The aim is to find the strain along [1-100] under uniaxial stress at which TiW3C2N2 (P3m1) has a density of 13.304 g/cm³, within 0.009 g/cm³. The runs were made with PET-OMAD-S in UPET 0.3.1. Calculations can be run only at the settings -0.8, 0, +0.8 and +1.6 %, so the answer has to be taken from among these values.

Starting at 0 %, the calculation gives 13.366 g/cm³. Here the value is too high, and stretching a crystal usually lowers its density. This points to +1.6 % as the next setting, which yields 13.248 g/cm³. The last two results, joined by a straight line, reach the target at about +0.84 %. A run at +0.8 %, the nearest setting, gives 13.306 g/cm³. This is within the tolerance of the target, so the search ends after three runs.